For CdS (zinc blende), the aim is a band gap of 0.77 eV within 0.01 eV. The biaxial strain in the (111) plane is varied, and each setting is calculated with LDA in PySCF 2.15.1. Before these calculations, all structures were relaxed with r2SCAN. Only the settings 0, +1, +2 and +3 % were available for the runs.

The initial setting is +2 %, and it gives 0.63 eV. That result is too low. To see which direction raises it, a second run is made at +1 %, giving 0.69 eV. A straight line through the last two runs reaches the target at about -0.3 %. The nearest available setting is 0 %, which gives 0.77 eV. This is within the tolerance, and the search ends with three runs in total.

The complete set of runs, in order of execution, is given in the table that follows.

```
strain (%),band gap (eV)
2,0.63
1,0.69
0,0.77
```